Which strain along [11-20] under uniaxial stress gives Eu2TeO (R-3m) a mean nearest-neighbour distance of 2.766 Å within 0.003 Å? Calculations with PBE in VASP answer this. Calculations are available only at 0, +0.8, +1.6 and +2.4 %.

We start at 0 % and obtain 2.786 Å. Too high a value from the first run, made at the outermost setting, leaves one side to search. Running +1.6 % next yields 2.747 Å. A straight line through the last two results puts the target near +0.82 %. We run the nearest available setting, +0.8 %, and get 2.765 Å. This meets the target within the tolerance, which ends the search.

The runs, in the order in which they were made:

<table>
<tr><th>strain (%)</th><th>mean nearest-neighbour distance (Å)</th></tr>
<tr><td>0</td><td>2.786</td></tr>
<tr><td>1.6</td><td>2.747</td></tr>
<tr><td>0.8</td><td>2.765</td></tr>
</table>